The question was at which pressure the minimum optical phonon frequency of TiH2 (fluorite) comes to 1218.51 cm⁻¹, within 3.00 cm⁻¹. We answered it with PBEsol calculations in the unnamed plane-wave code. No setting other than 0, 2, 4 and 6 GPa is accessible to the calculations.

The starting point was 0 GPa, which gave 1162.07 cm⁻¹.
Starting at the limit of the range, the first run gave too low a value. The remaining settings all lie on one side of it. Of these, 2 GPa comes next. Its run gives 1182.06 cm⁻¹.
A linear estimate from the last two runs places the target near 5.6 GPa. We used the nearest available setting, 6 GPa, and obtained 1219.67 cm⁻¹.
This lies within the tolerance of the target value. No further runs are needed.